In this exercise we look for the biaxial strain in the (001) plane at which TiVO4 (Pmc2_1) has a mean nearest-neighbour distance of 1.819 Å, within 0.002 Å. The calculations are done with PBE in VASP. We are restricted to the settings -1, 0, +1 and +2 %, and no other runs can be performed.

The first run, at 0 %, gives 1.825 Å.

At this stage the value is too high. It is known that stretching a crystal usually moves its atoms apart, and so the setting -1 % should bring the value closer to the target. The run gives 1.816 Å.

The settings -1 % and 0 % are neighbours among those available, and the target of 1.819 Å lies between their results, yet neither result falls within the tolerance. The closer of the two is -1 %, with 1.816 Å. A straight line drawn between the two results would reach the target at about -0.7 %.